## Search over biaxial strain in the (100) plane for a target strain normal to the plane in Al4Ni4CuIr (Cm)

For Al4Ni4CuIr (Cm), the biaxial strain in the (100) plane was sought at which the strain normal to the plane equalled 3.1 % to within 0.3 %. All runs used PBEsol in VASP. The calculations could be set up at -3, -1.5, +1.5 and +3 % and at no other settings.

The starting point was -1.5 %. The result was 1.4 %. The last result was too low. The next setting, -3 %, was chosen on the side indicated by the fact that a crystal that is stretched in a plane usually gets thinner across it. It gave 2.9 %. This satisfied the target value, 3.1 %, within the tolerance. The search was stopped after two runs.